Among 16 crystals of space group P6_3mc, a crystal with a band gap of 4.92 eV, to within 0.20 eV, was sought. Candidates were calculated one after another with PBE, using Quantum ESPRESSO. The following table records the mean nearest-neighbour distance of the candidates, taken from calculations made earlier.

| candidate | mean nearest-neighbour distance (Å) |
|---|---|
| HfSiO4 | 1.6814 |
| MgS | 2.4646 |
| HfNbAlC | 2.3861 |
| Ti2AlMoC2 | 2.2205 |
| WN | 2.1697 |
| AsH4F | 1.3477 |
| AlBiO4 | 1.7871 |
| HgS | 2.5970 |
| Si2GeC | 2.0497 |
| CdHClO | 1.7553 |
| CdZnS2 | 2.4097 |
| FeBC | 1.7473 |
| SiSnC2 | 1.9650 |
| SiC3 | 1.6548 |
| SiPb3 | 2.7899 |
| CdHSeCl | 2.1421 |

Among crystals of space group P6_3mc, a larger mean nearest-neighbour distance had been found mostly to go with a smaller band gap in earlier results. The search made use of this trend.

1. The first candidate was SiC3, whose band gap came out as 2.02 eV.
2. To raise the result, a candidate with a smaller mean nearest-neighbour distance was selected, namely AsH4F (1.3477 Å). It gave 4.93 eV.

The target was met by AsH4F, with a value of 4.93 eV, after two runs.